We search 12 films with (11-20) faces for an ionisation energy of 5.754 eV, with a tolerance of 0.030 eV, calculating one candidate at a time with r2SCAN in the unnamed code. Earlier calculations have already provided the band gap for all the candidates, which are listed here.

| candidate | crystal structure | film | band gap (eV) |
|---|---|---|---|
| Si2GeC(11-20) | P3m1 | 8.6 Å | 0.27 |
| K2PtC2(11-20) | P-3m1 | 5.2 Å | 0.87 |
| In2CS(11-20) | R3m | 9.6 Å | 0.48 |
| Sc2BiP(11-20) | P6_3/mmc | 3.8 Å | 0.89 |
| Al4GaAs4P(11-20) | R3m | 8.0 Å | 1.50 |
| InAgO2(11-20) | R-3m | 9.8 Å | 0.83 |
| Al2GaIn2P5(11-20) | R3m | 6.0 Å | 0.90 |
| AlGaPN(11-20) | R3m | 6.9 Å | 0.99 |
| Cd2PCl(11-20) | R3m | 8.6 Å | 1.32 |
| NaBiS2(11-20) | R-3m | 4.1 Å | 2.65 |
| MgHfIn2O6(11-20) | P-3m1 | 5.2 Å | 2.24 |
| GeSn4Te4Se(11-20) | R3m | 8.7 Å | 0.86 |

Previous work on films with (11-20) faces shows that a larger band gap mostly comes with a higher ionisation energy, which gives us a sensible order in which to try the candidates.

The search begins with Cd2PCl(11-20), for which the result is 5.513 eV.

The result is below the target, so we move to a crystal with a larger band gap. We choose MgHfIn2O6(11-20) (2.24 eV), which gives 5.738 eV.

That matches the target of 5.754 eV within the tolerance, and the search is complete after two runs.